The search looks among 13 films with (100) faces for one with an electron affinity of 4.6 eV, within 0.1 eV. Each candidate is calculated in turn with PBEsol in CP2K. All structures were first relaxed with PBE. The values were then calculated on these structures.

Earlier calculations give the band gap of each candidate. The table below lists them.

| candidate | crystal structure | film | band gap (eV) |
|---|---|---|---|
| Al3Ga2As3P2(100) | Imm2 | 6.0 Å | 0.3 |
| ZrHfO4(100) | P2_1 | 10.2 Å | 3.5 |
| AlGa2Sb2As(100) | Imm2 | 8.6 Å | 0.4 |
| TaVO5(100) | Pmn2_1 | 9.4 Å | 1.6 |
| PbSbClO2(100) | Cmcm | 8.5 Å | 1.3 |
| Mg2HF3(100) | – | 9 Å, H at the surface | 4.2 |
| SrBr2(100) | Pnma | 11.5 Å | 4.2 |
| TeSe(100) | C2 | 16.5 Å | 0.5 |
| ScAlO3(100) | C2/m | 10.6 Å | 2.8 |
| Al2O3(100) | C2/m | 5.8 Å | 4.1 |
| SiO2(100) | I4_1/amd | 3.5 Å | 5.1 |
| Sr2TiSnO6(100) | I4/m | 5.7 Å | 2.9 |
| HfTiO4(100) | C2/m | 5.1 Å | 2.8 |

Earlier results for films with (100) faces suggest a rule. A larger band gap mostly comes with a smaller electron affinity. Candidates were chosen with this in mind.

1. The search starts with HfTiO4(100). The result is 3.4 eV.
2. The result is too low. The next crystal, TeSe(100), has a smaller band gap of 0.5 eV. It yields 4.8 eV.
3. This exceeds the target. PbSbClO2(100) is chosen next, since its band gap of 1.3 eV is larger. The result is 4.6 eV.

This crystal is the one sought. The search needed three runs in total.